Among 10 crystals of three elements, one with a shear modulus of 44.0 GPa, within 4.0 GPa, was sought. Candidates were calculated one after another with PET-OMat-S, using UPET 0.3.1. The volume per atom of each candidate, known from earlier calculations, was as follows.

```
candidate          volume per atom (Å³)
Sr2Cd5Pt5 (P-6m2)                  21.8
Si4GeSn (I-4m2)                    23.2
GdV2Ge2 (I4/mmm)                   17.7
Al5Co4Au (Cm)                      13.7
MnFePd6 (Fm-3m)                    14.9
ZrTiC2 (P4/nmm)                    11.7
SnPb2S3 (P-3m1)                    26.3
K2ReCl6 (Fm-3m)                    28.3
MnFeP2 (Pmn2_1)                    11.5
Hf6AlSn (Pm-3)                     21.2
```

Earlier results for crystals of three elements showed that those with a larger volume per atom mostly had a lower shear modulus, and this guided the choice of candidates.

For the first candidate, Sr2Cd5Pt5, the result was 31.1 GPa. Since the value fell short of the target, the next candidate was Hf6AlSn, with a smaller volume per atom of 21.2 Å³. Its result was 46.3 GPa. The search ended here, since this was the crystal that had been sought.